## Ba2ZrTiO6 (Amm2): setting density by biaxial strain in the (001) plane

Goal: find the biaxial strain in the (001) plane at which the density of Ba2ZrTiO6 (Amm2) reaches 6.007 g/cm³, within 0.020 g/cm³. Calculations with PET-OMAD-S in UPET. We can compute at 0, +1, +2 and +3 %, and at no setting in between.

The first calculation, at 0 %, returns 6.117 g/cm³.

As stretching a crystal usually lowers its density, a value that is too high calls for a step toward +2 %. That run gives 5.956 g/cm³.

The last two runs put the target at about +1.4 % on a straight line. The closest setting, +1 %, gives 6.036 g/cm³.

Result of the search: no setting fits. The neighbours +1 % and +2 % bracket 6.007 g/cm³, but both lie outside the tolerance. Closest is +1 % with 6.036 g/cm³. A straight line through both results crosses 6.007 g/cm³ at roughly +1.4 %.

For reference, the full sequence of runs is collected in the following table.

```
strain (%)  density (g/cm³)
0                     6.117
2                     5.956
1                     6.036
```